The aim is to find, among 10 crystals that contain silver, a crystal with a maximum zone-centre phonon frequency without LO shift of 177.0 cm⁻¹, accepted within 20.0 cm⁻¹. Each candidate is calculated separately with PBE, using SIESTA 5.4.2.

Previous calculations have determined the mean nearest-neighbour distance of each candidate. These values are collected in the table below.

| candidate | structure | mean nearest-neighbour distance (Å) |
|---|---|---|
| In3Ag | P4/mmm | 3.1253 |
| Li2Ag | R3m | 2.7931 |
| In4CuAg | I422 | 2.8855 |
| TaNbAg2O6 | R-3 | 2.1022 |
| ScInAg2 | Heusler | 2.9473 |
| AlCoAg | I4mm | 2.5250 |
| AgSe | zinc blende | 2.6192 |
| AgBiO2 | R-3m | 2.1772 |
| BaAgBi | P-6m2 | 3.1741 |
| Mg2ZnAg3 | R-3m | 2.7790 |

The choice of candidates is guided by earlier results for crystals that contain silver: there, a larger mean nearest-neighbour distance mostly comes with a lower maximum zone-centre phonon frequency without LO shift.

Starting with BaAgBi, the calculated maximum zone-centre phonon frequency without LO shift is 131.4 cm⁻¹. Because the value is too low, the search turns to In3Ag, which has a smaller mean nearest-neighbour distance (3.1253 Å). The calculation gives 114.3 cm⁻¹. With In3Ag, the result moved away from the target instead of toward it. The mean nearest-neighbour distance is a useful guide but not a complete one, and the search continues. To bring the value up, the next candidate should have a smaller mean nearest-neighbour distance. The choice is ScInAg2, at 2.9473 Å, which gives 191.9 cm⁻¹. This crystal is the one that was looked for, so the search ends here.